Identifying which of the crystals of space group Amm2 meets a set Young's modulus

Among 11 crystals of space group Amm2, a crystal with a Young's modulus of 195.29 GPa, within 6.00 GPa, was sought. Candidates were calculated one after another using PET-OMat-S in UPET. For each candidate, volume per atom was available from earlier calculations and is shown here.

| candidate | volume per atom (Å³) |
|---|---|
| MgCdHg2Te3S | 33.307 |
| Fe6CoPt | 12.352 |
| Th2LaCd3Ir3 | 22.984 |
| Mg5Ag3 | 19.639 |
| Hf3CoNi2P3 | 13.947 |
| GaInB6Sb8 | 21.439 |
| Cu4Hg2GeSnS8 | 21.142 |
| Ti3CoPd2Ge3 | 15.172 |
| Ga3InSb2As2 | 28.416 |
| Zn2Cd2TeSeS2 | 26.242 |
| Na4Au2SbAs | 24.966 |

In earlier results for crystals of space group Amm2, a lower Young's modulus was mostly found where the volume per atom was larger. This trend guided the search.

The search began with GaInB6Sb8, whose Young's modulus came out as 115.75 GPa. Since the last result fell short of the target, Hf3CoNi2P3 was tried next, as its volume per atom of 13.947 Å³ was smaller. It gave 191.94 GPa. Its result lay close enough to the target of 195.29 GPa, so this was the crystal that was looked for.